Goal: pick, from 15 films with (100) faces, a crystal with an electron affinity of 3.01 eV within 0.20 eV. The electron affinity comes from SCAN runs in VASP, one candidate at a time. The crystal structures come from an earlier relaxation with PBE. For each candidate, the band gap is known from earlier calculations and appears in the following table.

| candidate | crystal structure | film | band gap (eV) |
|---|---|---|---|
| BaBrCl(100) | P4/nmm | 7.4 Å | 5.27 |
| CsCSN(100) | – | 8 Å, S at the surface | 4.64 |
| Sc2GeTe4(100) | I-4m2 | 8.9 Å | 0.66 |
| TiSnO4(100) | Cmmm | 10.0 Å | 1.33 |
| Ga3InO6(100) | – | 12 Å, In at the surface | 2.46 |
| SrHfO3(100) | I4/mcm | 5.8 Å | 4.05 |
| Cs2TeC2SN2(100) | – | 8 Å, Te at the surface | 4.09 |
| Na3HF2(100) | C2/m | 10.0 Å | 4.15 |
| Si2Sn(100) | C2/m | 6.2 Å, H-capped | 1.34 |
| GeO2(100) | rutile | 20.1 Å | 2.02 |
| VAlO4(100) | I-4m2 | 7.4 Å | 1.54 |
| CaMgH4(100) | P2_1/m | 5.8 Å | 3.19 |
| GaPSe4(100) | I-4 | 12.0 Å | 1.60 |
| In2SeS(100) | Pmn2_1 | 4.1 Å | 1.33 |
| YTaO4(100) | I-4m2 | 8.0 Å | 3.96 |

For films with (100) faces, earlier results link a larger band gap to a smaller electron affinity in most cases, and the search follows this trend.

First, GaPSe4(100) yields 4.53 eV. To bring the value down, we pick a crystal with a larger band gap, Ga3InO6(100) at 2.46 eV. It gives 4.60 eV. Against expectation, Ga3InO6(100) shifts the result away from the target. We conclude that band gap alone does not control it and continue. To bring the value down, we pick a crystal with a larger band gap, YTaO4(100) at 3.96 eV. It gives 2.92 eV. That result matches the target within the tolerance, and this crystal is the one the search looks for.